At which biaxial strain in its plane does the electron affinity of CaPb3I8 (single layer) come to 3.55 eV, within 0.01 eV? This is determined from r2SCAN+rVV10 calculations carried out in the unnamed plane-wave code. The available runs are restricted to 0, +0.75, +1.5 and +3 %, and no intermediate settings can be computed.

Starting at +3 %, the calculation returns 3.72 eV.

The search began at an extreme of the available settings. The value obtained there was too high, which leaves only settings on one side. Of these, +0.75 % is taken next and gives 3.55 eV. This value meets the target of 3.55 eV within the tolerance, and no further run is needed.